## Screening crystals that contain bismuth for a target effective hole mass

The question is which of 11 crystals that contain bismuth has an effective hole mass of 1.143 mₑ, within 0.070 mₑ. The effective hole mass is calculated for one candidate at a time with r2SCAN in VASP. Before these calculations, all structures were relaxed with PBEsol.

Listed below is the minimum direct gap of every candidate, as obtained in earlier calculations.

```
candidate    structure  minimum direct gap (eV)
CaMg2BiAs         P3m1                    1.122
ScBiO3             R3c                    3.602
TlBiTeSe           R3m                    0.430
InBiS2            P3m1                    1.864
CaMg2BiP          P3m1                    1.156
Sr2TaBiO6         Pmm2                    2.467
KHf2BiO6          Amm2                    4.417
ZnSnBi2O6           R3                    3.687
KSn2BiO6          Amm2                    2.937
AlBiSe3            R3c                    1.495
Ge2Bi2Te4Se         Cm                    0.474
```

In earlier results for crystals that contain bismuth, the effective hole mass is mostly larger where the minimum direct gap is larger. This is used to choose the next candidate.

Starting with CaMg2BiP, the calculation gives 0.246 mₑ. The value lies below the target, so the search turns to a larger minimum direct gap and takes KSn2BiO6, at 2.937 eV. This gives 1.614 mₑ. Drawing a straight line through the two latest results gives a minimum direct gap of about 2.324 eV. Among the remaining crystals, Sr2TaBiO6 (2.467 eV) is nearest, with a result of 1.176 mₑ. This crystal is the one the search was looking for, found after three runs.